## Finding the right biaxial strain in the (0001) plane for a target volume per atom in VW3SeS7 (P3m1)

At which biaxial strain in the (0001) plane does the volume per atom of VW3SeS7 (P3m1) come to 17.11 Å³, within 0.07 Å³? I tried to answer this with PBE+D3(BJ) calculations in VASP. I could only run the calculations at -2.4, -1.2, 0, +1.2 and +2.4 %, so the answer has to come from those settings.

I began with 0 %, which gives 17.42 Å³. So far the value was too high. It is well established that stretching a crystal usually gives it more volume, so the next setting to try was -2.4 %, and it gave 16.73 Å³.

Fitting a straight line to the last two runs points to about -1.1 %. The nearest setting, -1.2 %, gives 17.08 Å³. That result lies within the tolerance, so three runs were all it took.